Our task is to find, among 12 crystals that contain indium, a crystal with an elastic constant C11 of 327 GPa, within 9 GPa. Each candidate is calculated in turn with MACE-MPA-0+D3(BJ), using MACE. Each candidate's mean nearest-neighbour distance is already available from earlier calculations, and the table below sets these values out.

```
candidate    structure  mean nearest-neighbour distance (Å)
AlInSe3            R32                               2.5815
Al2GaInO6        P-3m1                               1.9198
ScInO3             R-3                               2.0892
Lu2GaInO6           R3                               2.0721
Ga4InP5            R3m                               2.3758
MgZnIn4O8        F-43m                               2.0768
Li4Ga3InSe8        R3m                               2.4089
GaIn3Se4          P3m1                               2.6162
Y2GaInO6         P-6m2                               2.0708
InSbSe3            R3m                               2.7706
Ga2In2Te3S         R3m                               2.6337
Sc2AlInO6           R3                               1.9837
```

Our choice is guided by earlier results for crystals that contain indium, in which a larger mean nearest-neighbour distance mostly went along with a lower elastic constant C11.

The search opens with AlInSe3, whose calculated elastic constant C11 is 105 GPa. As the last result is too low, we pick Sc2AlInO6, whose mean nearest-neighbour distance of 1.9837 Å is smaller, and find 322 GPa. The result lies close enough to the target of 327 GPa, and this crystal is therefore the one sought.